Among 11 crystals that contain zirconium, I looked for one with a formation energy of -1.3573 eV/atom, give or take 0.1000 eV/atom. Each candidate was calculated separately with SevenNet-0 in SevenNet.

Here are the candidates with their known mean atomic mass:

| candidate | structure | mean atomic mass (u) |
|---|---|---|
| ZrNbPb2O6 | P4/mmm | 69 |
| ZrTiPb2O6 | Pmm2 | 65 |
| ZrHfSO3 | Amm2 | 58 |
| Zr3HfAlInN2 | P3m1 | 78 |
| Zr4HfP3C2 | R-3m | 66 |
| Y2Zr3Al3 | Amm2 | 67 |
| ZrHfTiMoSi8 | P2 | 53 |
| ZrTi2O6 | Immm | 31 |
| Zr3TiO8 | R-3m | 37 |
| ZrPtPb3O7 | I4mm | 85 |
| ZrHf2SiO8 | I-4m2 | 50 |

What helps here is that, in earlier results for crystals that contain zirconium, a higher mean atomic mass has mostly come with a higher formation energy. So the mean atomic mass can guide which one to check. First up: ZrHf2SiO8, with a formation energy of -3.1567 eV/atom. That's too low, so next is a crystal with a higher mean atomic mass: Zr3HfAlInN2, at 78 u. It gives -1.1008 eV/atom. A straight line through the last two results puts the target at a mean atomic mass of about 75 u. Of the candidates left, ZrNbPb2O6 is closest (69 u), and it gives -2.1819 eV/atom. After three runs, I have to report that the search came up empty. The results and the search rule both point to a mean atomic mass somewhere between 69 u and 78 u, and there's no untried candidate in that interval. Zr3HfAlInN2's value of -1.1008 eV/atom was the nearest we got.